The aim was to find the biaxial strain in the (0001) plane at which the mean nearest-neighbour distance of WMo3S8 (P-6m2) reached 2.4003 Å, within 0.0010 Å. This was answered with PBE+D3(BJ) calculations in VASP. No runs were possible between or beyond the listed settings, which were -2, -1, 0, +1 and +2 %.

The run at −1 % came first and gave 2.3943 Å. The value so far was too low. Since stretching a crystal usually moves its atoms apart, the next run used 0 %, which gave 2.4008 Å. Target met: 2.4008 Å at 0 %, after two runs.